Which thickness of a film with (10-10) faces gives HgTe (wurtzite) the desired mean nearest-neighbour distance

Target: a mean nearest-neighbour distance of 2.7611 Å for HgTe (wurtzite), within 0.0010 Å. Setting: thickness of a film with (10-10) faces. Method: PBEsol+D3 in SIESTA. Calculations are available only at 4, 8, 12 and 16 Å.

At 16 Å, the result is 2.7770 Å.

The search began at an end of the available settings. That result exceeds the target. The next candidate is 8 Å, on the only side left. It yields 2.7614 Å. The tolerance is met, and the search ends here.